This search looks for the biaxial strain in the (001) plane that gives Ni7PdSi4Ge4 (Pm) a density of 7.07 g/cm³, within 0.01 g/cm³. All runs use MACE-MPA-0 in MACE 0.3.16. Calculations can be done for 0, +0.75, +1.5 and +2.25 % and for no other settings.

The search starts at 0 %, which gives 7.21 g/cm³. Stretching a crystal usually lowers its density. The value so far is too high. So +0.75 % is tried next. It gives 7.17 g/cm³. The last two points on a straight line give about +2.62 % for the target. The run goes to +2.25 %, the nearest option, and gives 7.07 g/cm³. The value is within the tolerance. The target was 7.07 g/cm³. Runs made: three runs.